Calculations with LDA in FLEUR MaX-R8.1 were used to locate the biaxial strain in the (0001) plane at which the band gap of SnSeS (P3m1) came to 0.392 eV, within 0.020 eV. The calculations were carried out on structures relaxed with PBE+D3(BJ). Only the settings 0, +1, +2 and +3 % were available for the calculations.

The first run, at 0 %, gave 0.567 eV.

With the first result too high at an end of the available range, all remaining candidates lay on a single side. +2 % was tried next and gave 0.399 eV. This met the target of 0.392 eV within the tolerance, completing the search after two runs.